### Target minimum direct gap among crystals of four elements

A minimum direct gap of 0.8 eV, within 0.1 eV, is looked for among 13 crystals of four elements. Candidates are calculated singly with HSE06 in the unnamed plane-wave code. For reference, mean nearest-neighbour distance is listed below for all candidates, taken from calculations made earlier.

```
candidate           mean nearest-neighbour distance (Å)
BaAgSeF (P4/nmm)                                  2.714
Zn2BeTeSe2 (P3m1)                                 2.381
Ga4CN2O (I-42m)                                   1.953
GaCdSbSe (R3m)                                    2.570
Cu2GeSe2S (Cmc2_1)                                2.313
Ba2TaAlO6 (Fm-3m)                                 2.146
Zn2GeSnO6 (R3)                                    1.940
In2CdSiO6 (R-3)                                   1.910
AlGaAg2O4 (R-3m)                                  1.994
TiGeP2O (Cc)                                      1.984
Mg2ZnC3N6 (C2/m)                                  1.464
HgPb2SeS2 (P-3m1)                                 2.903
Mg2GaAgTe4 (I-42m)                                2.699
```

Among crystals of four elements, a larger mean nearest-neighbour distance has mostly been found together with a smaller minimum direct gap in earlier results. The choice of the next candidate was guided by this. In2CdSiO6 is calculated first, and its minimum direct gap comes out as 3.1 eV. The result is above the target. GaCdSbSe, whose mean nearest-neighbour distance is larger (2.570 Å), is calculated next, and 0.9 eV is obtained. GaCdSbSe meets the target with 0.9 eV, after two runs.